### Screening of crystals that contain tellurium for a target Debye temperature

A Debye temperature of 292.12 K, within 7.00 K, is the target for a search among 16 crystals that contain tellurium. The calculations use r2SCAN in GPAW, one candidate after another.

The mean nearest-neighbour distance of each candidate is known from earlier calculations and is listed below.

\begin{tabular}{lrr}
\hline
candidate & structure & mean nearest-neighbour distance (Å) \\
\hline
Li3NbTe3Se & R3m & 2.5521 \\
Cs8TeSeS2 & C2/m & 3.5759 \\
Hg4TeSe3 & P-43m & 2.7149 \\
AgInTe2 & P-4m2 & 2.7895 \\
Cd3TeS2 & P3m1 & 2.5854 \\
NaAlTe2 & I-42d & 2.7457 \\
BeTe & zinc blende & 2.4483 \\
Zn4TeSe3 & P-43m & 2.4840 \\
Li2Te & antifluorite & 2.8272 \\
AlAuTe2 & I-42d & 2.6672 \\
Li2Ga2TeS3 & C2 & 2.3734 \\
HgTe & zinc blende & 2.8470 \\
Cd4TeSeS2 & Pm & 2.5938 \\
GaAgTe2 & I-42d & 2.6736 \\
NaAuTe & P6\_3/mmc & 2.9401 \\
HgTe & wurtzite & 2.8483 \\
\hline
\end{tabular}

The search is guided by a trend seen in earlier results for crystals that contain tellurium: where the mean nearest-neighbour distance is larger, the Debye temperature is mostly lower. First comes Cd4TeSeS2. Its Debye temperature is 191.88 K. The result is too low. A crystal with a smaller mean nearest-neighbour distance follows, Li2Ga2TeS3 at 2.3734 Å, and gives 288.58 K. The result lies within the tolerance, so this crystal is the one sought. The search took two runs.